Screening crystals that contain sodium by band gap

This part looks for a crystal among 12 crystals that contain sodium whose band gap is 2.400 eV, with a tolerance of 0.200 eV. Candidates are calculated one after the other with PBEsol, using Quantum ESPRESSO. The formation energy of each candidate is already known from earlier calculations and is listed in the table below.

| candidate | structure | formation energy (eV/atom) |
|---|---|---|
| Rb3NaBr4 | Pm-3m | -1.776 |
| Na4TeSeO6 | P3 | -1.430 |
| Na3Li2ReO6 | C2 | -1.855 |
| Na6SeC | R-3m | 0.183 |
| NaYPd10 | P6/mmm | -0.212 |
| NaLiLa2Sn4O12 | Pm | -2.219 |
| NaInSi2O6 | C2/c | -2.475 |
| Rb2NaAuO | P4/mmm | -0.668 |
| Na2MgZnAs2 | P-4m2 | -0.516 |
| Na6SO5 | P3 | -1.043 |
| NaSr2AuO4 | P4/mmm | -1.869 |
| NaGaSi2O6 | C2/c | -2.538 |

For crystals that contain sodium, previous calculations suggest that a higher formation energy usually goes together with a smaller value of the band gap. The search made use of this trend. The search starts with Na6SeC, which gives 0.000 eV. This is too low, so the next candidate has a lower formation energy: Na6SO5, with -1.043 eV/atom. It gives 1.363 eV. A linear estimate points to a formation energy of about -1.976 eV/atom. Among the remaining crystals, NaSr2AuO4 is closest (-1.869 eV/atom). For it, 1.498 eV is found. The result lies below the target, so NaInSi2O6 is tried next, as its formation energy is lower (-2.475 eV/atom). It gives 3.641 eV. The last two results give a straight line. The target lies at a formation energy of about -2.124 eV/atom. Of the candidates left, NaLiLa2Sn4O12 is closest (-2.219 eV/atom). It gives 2.276 eV. The result is within the tolerance, which means this crystal is the answer, found after five runs.